I looked for a crystal among 11 crystals that contain silicon with a formation energy of -1.6733 eV/atom within 0.0800 eV/atom, calculating one candidate at a time with PBE+rVV10L in VASP.

Below is the mean nearest-neighbour distance of each candidate, taken from earlier calculations.

| candidate | structure | mean nearest-neighbour distance (Å) |
|---|---|---|
| Si3Ge4Sn | P-43m | 2.47 |
| Si3GeO8 | C2/m | 1.79 |
| NbSi2 | P6_422 | 2.59 |
| Si5GeN8 | I-4 | 1.76 |
| NbSi2 | fluorite | 2.62 |
| VWSi | half-Heusler | 2.55 |
| LaIr3Si2 | P6/mmm | 2.59 |
| Si5Sn | P3m1 | 2.40 |
| SiCO4 | F-43m | 1.41 |
| Zr2SiPb | Pmn2_1 | 2.76 |
| IrSi | Pnma | 2.42 |

For crystals that contain silicon, earlier results show a higher formation energy mostly in those with a larger mean nearest-neighbour distance. The search follows this.

The first candidate is Si5Sn, with a formation energy of 0.1137 eV/atom. Since the value is too high, the next choice is SiCO4, whose mean nearest-neighbour distance is smaller at 1.41 Å. The result is -1.6883 eV/atom. That meets the target of -1.6733 eV/atom, and the search stops after two runs.